Using MACE-MPA-0 in MACE 0.3.16, we looked for the strain along [010] under uniaxial stress at which the uniaxial stress of Ti2Pt2SiGe (Pmn2_1) equals −1.48 GPa to within 0.20 GPa. Runs are only possible at the following settings: -1, -0.5, +0.5 and +1 %.

The first run, at +1 %, gives 1.47 GPa. Our current value is too high. Physics points the way here: more stretching needs more tensile stress. Following that, we moved to −0.5 % and obtained −0.78 GPa. A straight line through the last two runs reaches the target at about −0.97 %. The nearest available setting is −1 %, and it gives −1.58 GPa. This lies within the tolerance of the target, so the search ends here, after three runs.